Finding a target work function within films with (100) faces

The search covers 9 films with (100) faces. Goal: a work function of 4.21 eV, within 0.03 eV. Each candidate is run separately with rev-vdW-DF2 in CP2K.

Earlier calculations give the mean nearest-neighbour distance of each candidate:

| candidate | crystal structure | film | mean nearest-neighbour distance (Å) |
|---|---|---|---|
| Hf2Ge2SbP(100) | – | 8 Å, P at the surface | 2.6838 |
| TaWSi2Ge2(100) | – | 8 Å, Ge at the surface | 2.6119 |
| PtGe2(100) | – | 12 Å, Ge at the surface | 2.4931 |
| Pt2Ge3Pb(100) | – | 12 Å, Pb at the surface | 2.5629 |
| PdSn(100) | Pnma | 12.3 Å | 2.7295 |
| AlGa2As2N(100) | I-4m2 | 5.7 Å | 2.2190 |
| Hf2Ge2BiSb(100) | – | 8 Å, Bi at the surface | 2.8043 |
| Nb3Pt2W3Si6Ge4(100) | – | 12 Å, Pt at the surface | 2.6532 |
| TaWSi2GeC(100) | – | 8 Å, C at the surface | 2.2548 |

The choice rests on earlier results for films with (100) faces. There, the work function is mostly smaller where the mean nearest-neighbour distance is larger.

1. TaWSi2Ge2(100) comes first, with a work function of 4.51 eV.
2. To bring the value down, the next candidate has a larger mean nearest-neighbour distance: Hf2Ge2BiSb(100) (2.8043 Å). It returns 4.19 eV.

With this result, the crystal sought is identified.